We sought the biaxial strain in the (010) plane at which the strain normal to the plane of Ag2PdO2 (Immm) reaches -1.4 %, within 0.2 %. The strain normal to the plane was calculated with r2SCAN in VASP. Only -2, -1, +1 and +2 % are available as settings for the runs.

The first run, at -1 %, gives 0.8 %. The current result is too high. Because a crystal that is stretched in a plane usually gets thinner across it, the search moved to +1 %, which gave -0.8 %. The linear estimate is +1.7 %. The nearest setting we can use is +2 %. It gives -1.5 %. This is within the tolerance, and the search ends.